Which of the 12 crystals of four elements reaches a formation energy of -0.467 eV/atom, within 0.070 eV/atom? To answer this, PBE calculations in SIESTA are run for one candidate at a time. For each candidate, the volume per atom is already known from earlier calculations:

| candidate | structure | volume per atom (Å³) |
|---|---|---|
| GaInBAs3 | P3m1 | 22.599 |
| ZrTi2VSi4 | Pmmm | 15.227 |
| ZrHfSi2O8 | I-4m2 | 11.116 |
| Mg2Zn3CdO6 | R3 | 13.046 |
| Zn8Te5Se2S | Pm | 27.470 |
| ZrHfTiN3 | I4mm | 11.361 |
| AlGa3As2N2 | Fmm2 | 17.171 |
| Na4SiCS6 | C2 | 22.847 |
| CdPdPtSb | P3m1 | 20.853 |
| Ni3RuSi2Ge2 | Pm | 13.462 |
| Pb2BiPS6 | C2/m | 23.917 |
| YSc2InN4 | R-3m | 12.776 |

Among crystals of four elements, a larger volume per atom has mostly gone with a higher formation energy in earlier results. The choice of candidates follows this trend. For Mg2Zn3CdO6, the first candidate, the formation energy comes out as -1.811 eV/atom. With the result too low, CdPdPtSb is chosen for its larger volume per atom of 20.853 Å³. It yields -0.288 eV/atom. The value lies above the target, so the search turns to a smaller volume per atom and takes ZrTi2VSi4, at 15.227 Å³. This gives -0.451 eV/atom. After three runs, ZrTi2VSi4 reaches -0.451 eV/atom and so meets the target of -0.467 eV/atom.